Selecting from crystals of space group Pm that contain nitrogen for a required band gap

The question here is which of 15 crystals of space group Pm that contain nitrogen has a band gap of 0.78 eV, within 0.10 eV. We calculate the band gap for one candidate at a time, using LDA in VASP. Structural relaxation was done beforehand with PBE.

Below are the candidates together with their known mean atomic mass.

| candidate | mean atomic mass (u) |
|---|---|
| Si5GeN8 | 23 |
| Si5PbN8 | 33 |
| HfSi5N8 | 31 |
| TiTa2CN2 | 75 |
| NbCr2RuCN | 54 |
| Ta2NbCN2 | 82 |
| Si2GeSn3N8 | 43 |
| ZrTa2CN2 | 82 |
| YGa3N4 | 44 |
| TaNb3N4 | 64 |
| Ga3InN4 | 48 |
| ZnSnN2 | 53 |
| HfSiGe3SnN8 | 47 |
| ZrSi5N8 | 25 |
| Ta2WCN2 | 98 |

In crystals of space group Pm that contain nitrogen, as earlier results show, the band gap mostly decreases as the mean atomic mass becomes higher. This served as our guide in the search. For ZnSnN2, the first candidate, the calculated band gap is 0.00 eV. Since the value is too low, the next choice is Si2GeSn3N8, with a lower mean atomic mass of 43 u. Its result is 1.21 eV. A linear estimate from the last two results gives a mean atomic mass of about 47 u. The closest remaining candidate is HfSiGe3SnN8, at 47 u. It gives 1.39 eV. Here the result for HfSiGe3SnN8 went against the trend in mean atomic mass, moving away from the target. We take this into account and continue. To bring the value down, we take Ga3InN4, which has a higher mean atomic mass (48 u). This gives 0.83 eV. Since this crystal meets the target, we stop here.